We want to find the pressure at which MgCdPb2O4 (P4mm) has a density of 8.437 g/cm³, give or take 0.060 g/cm³. The runs use rev-vdW-DF2 in VASP. The choice is limited to 0, 2, 4 and 6 GPa. Runs at other settings are not possible.

At 2 GPa, the first calculation gives 7.779 g/cm³. The result so far is too low, and pressure raises the density. On that basis the search continues with 4 GPa, which returns 8.142 g/cm³.

Drawing a straight line through the last two results, we expect the target at about 5.6 GPa. The nearest setting we can use is 6 GPa, and it gives 8.423 g/cm³. That is close enough to the target of 8.437 g/cm³, and the search stops after three runs.